At which biaxial strain in its plane does TaSe2 (single layer) have a mean nearest-neighbour distance of 2.590 Å? We accept a deviation of 0.002 Å. The calculations use r2SCAN in GPAW 26.7.0. Only the settings -1.2, 0, +1.2 and +2.4 % can be used for the runs.

Run 1 is at 0 %. We get 2.599 Å.

With -1.2 % we get 2.589 Å. We chose this setting because the last value was too high and stretching a crystal usually moves its atoms apart. This is close enough to 2.590 Å. We stop after two runs.